There are 12 crystals that contain rubidium to choose from. We want one with a density of 2.711 g/cm³, give or take 0.070 g/cm³. Each candidate is calculated in turn with PBE in VASP.

For each candidate, the table shows its known mean atomic mass.

```
candidate,mean atomic mass (u)
Rb3W (Cu3Au type),110.1
Rb4Sb (Im-3m),92.7
RbAlH8N4 (P4/n),12.6
RbZn (P4/mmm),75.4
RbPd (P2_1/m),95.9
Rb4O (I4/m),71.6
Rb2Pt (P1),122.0
RbH2 (R-3m),29.2
RbAs2 (I4/mcm),78.4
RbBr (Cm),82.7
Rb2Ge3 (I4_132),77.8
RbSi6 (Im-3m),36.3
```

A rule of thumb guides the next pick. In earlier results for crystals that contain rubidium, those with a higher mean atomic mass mostly have a higher density.

1. We start with Rb2Pt. The result is 4.072 g/cm³.
2. To bring the value down, we need a lower mean atomic mass. RbZn has 75.4 u and gives 2.942 g/cm³.
3. A linear estimate points to a mean atomic mass near 65.9 u. The nearest remaining candidate is Rb4O, with 71.6 u. Its result is 2.688 g/cm³.

That matches the target of 2.711 g/cm³. The search ends here, after three runs.